At which share of As replaced by Sb does Be2SiSnAs4 (I-4) attain a mean nearest-neighbour distance of 2.3123 Å, within 0.0100 Å? The question was addressed by a series of PET-MAD-S 1.6 calculations in UPET. Of all conceivable settings, runs are possible only at 0, 25, 50, 75 and 100 %.

The first run, at 75 %, gave 2.4019 Å.

A value above the target was obtained, and one run alone gives no direction, so 50 % was tried next, with the result 2.3725 Å.

Since the target was approached but not reached, the setting was taken further to 25 %, where 2.3436 Å was obtained.

This moved towards the target without reaching it. Continuing in the same direction, 0 % gave 2.3179 Å.

With this result inside the tolerance, the search was concluded after four runs.